Looking through crystals that contain mercury to match a required volume per atom

The question was which of 12 crystals that contain mercury would reach a volume per atom of 28.0 Å³, to within 0.3 Å³. To answer it, the volume per atom was calculated for one candidate after another with PBE, using VASP.

Before the search began, the mean atomic mass of each candidate was known. It is given below.

```
candidate     structure  mean atomic mass (u)
Eu2InHg         Heusler                   155
Zn2Cd3HgSe6          Cm                    95
Hg4SeS3            P3m1                   122
HgSnPN             P3m1                    91
CaHgAs            P-62m                   105
Zn2CdHg3S6         P3m1                    86
Mg2HgO3            Immm                    50
Cd2Hg2TeSe2S       Cmm2                   118
MgHgGeSe4           I-4                    88
ZnCd4HgS6            Cm                    76
Zn5Hg3Se8          P3m1                    98
GaHg2             P-62m                   157
```

The choice was guided by earlier results for crystals that contain mercury, in which a higher mean atomic mass was mostly found together with a larger volume per atom.

1. First, ZnCd4HgS6 was calculated, giving a volume per atom of 25.2 Å³.
2. This was too low, so a crystal with a higher mean atomic mass was chosen next: Zn2Cd3HgSe6, whose mean atomic mass was 95 u. It gave 27.8 Å³.

The result was within the tolerance, so this crystal was the one looked for.